Which of 15 films that contain antimony has an ionisation energy of 4.87 eV, within 0.05 eV? To answer this, we run PBEsol calculations in VASP 6.6.1, one candidate at a time.

Earlier calculations supply the mean nearest-neighbour distance for all candidates, and I list them here.

| candidate | crystal structure | film | mean nearest-neighbour distance (Å) |
|---|---|---|---|
| SrCd2Sb2(11-20) | – | 9 Å, Sb at the surface | 2.9238 |
| NbCo2SbS2(100) | Pmn2_1 | 3.6 Å | 2.2301 |
| Sb2O3(001) | Pccn | 10.8 Å | 2.0135 |
| BiSbTe2Se(010) | Cm | 6.4 Å | 2.7928 |
| Al2B3SbN6(11-20) | – | 9 Å, Sb at the surface | 1.6142 |
| Ga4CdSb4S(11-20) | R3m | 4.3 Å | 2.5185 |
| Ca4Sb2Se(11-20) | P-6m2 | 7.4 Å | 2.8871 |
| Al4SbAs2P(11-20) | R3m | 8.1 Å | 2.4337 |
| Al6SbAs5(10-10) | P31m | 18.3 Å | 2.4611 |
| Al5Sb2P3(100) | I-4m2 | 4.1 Å | 2.3697 |
| PbSbAsO6(11-20) | P312 | 7.7 Å | 1.8998 |
| AlInSbP(11-20) | R3m | 8.4 Å | 2.5008 |
| Al2Ga2SbAs3(11-20) | R3m | 6.1 Å | 2.4724 |
| AlIn2Sb2As(11-20) | P3m1 | 6.6 Å | 2.6547 |
| Al6Sb3AsP2(010) | Cm | 18.6 Å | 2.4524 |

To choose the next candidate, I rely on earlier results for films that contain antimony: those with a larger mean nearest-neighbour distance mostly have a lower ionisation energy. We start with Ca4Sb2Se(11-20), whose ionisation energy comes out at 3.67 eV. This is below the target, so we pick a crystal with a smaller mean nearest-neighbour distance next: Al5Sb2P3(100), with a mean nearest-neighbour distance of 2.3697 Å. It gives 4.97 eV. Drawing a straight line through the last two points, we find the target at a mean nearest-neighbour distance of roughly 2.4095 Å. We choose Al4SbAs2P(11-20), whose mean nearest-neighbour distance of 2.4337 Å lies closest, and obtain 5.19 eV. For Al4SbAs2P(11-20), the result departs from the target, which the rule of thumb does not predict. Other factors besides the mean nearest-neighbour distance play a role, so we continue. With the result above the target, we turn to a larger mean nearest-neighbour distance. The candidate Ga4CdSb4S(11-20) has a mean nearest-neighbour distance of 2.5185 Å and gives 4.97 eV. Because the result is too high, we move to a larger mean nearest-neighbour distance and choose AlIn2Sb2As(11-20) (2.6547 Å). Its result is 4.90 eV. The result falls within the tolerance, so this is the crystal the search is after.